# Tuning the density of Cu3Rh (Cmme) through the pressure

This section searches for the pressure at which Cu3Rh (Cmme) has a density of 9.83 g/cm³, within 0.02 g/cm³. The runs use PET-OMat-S in UPET 0.3.1. Results are available for 0, 2, 4 and 6 GPa, and nowhere in between.

The search opens with a run at 0 GPa, which gives 9.59 g/cm³.

It is known that pressure raises the density. With the current value too low, the next setting is 4 GPa, and it gives 9.82 g/cm³.

That result is close enough to 9.83 g/cm³, and the search stops after two runs.